Screening films with (110) faces for a target value of the ionisation energy

Among 9 films with (110) faces, one is sought whose ionisation energy equals 8.1 eV within 0.1 eV. The candidates are calculated one after the other with r2SCAN in VASP. For each candidate, the band gap has already been calculated. The values are as follows.

```
candidate     crystal structure    film  band gap (eV)
Cs2SiF6(110)              Fm-3m   6.3 Å           7.42
AlSb(110)           zinc blende   6.6 Å           0.29
ZnCdO2(110)              P4/mmm   4.5 Å           0.40
ZnSe(110)           zinc blende  12.0 Å           2.25
SnPbO3(110)                Cmcm   6.2 Å           2.15
HfNiGe(110)        half-Heusler  12.3 Å           0.15
BeSe(110)           zinc blende   9.1 Å           2.74
AgGaS2(110)               I-42d   4.1 Å           2.91
AlInP2(110)               I-42d   6.0 Å           1.03
```

The choice is guided by earlier results for films with (110) faces: where the band gap is larger, the ionisation energy is mostly higher as well. The first crystal calculated is AlSb(110), with a result of 5.2 eV. The value is too low. Taking Cs2SiF6(110) next, whose band gap is 7.42 eV and thus larger, gives 8.1 eV. The result matches the target of 8.1 eV within the tolerance, so this crystal is the one looked for, found after two runs.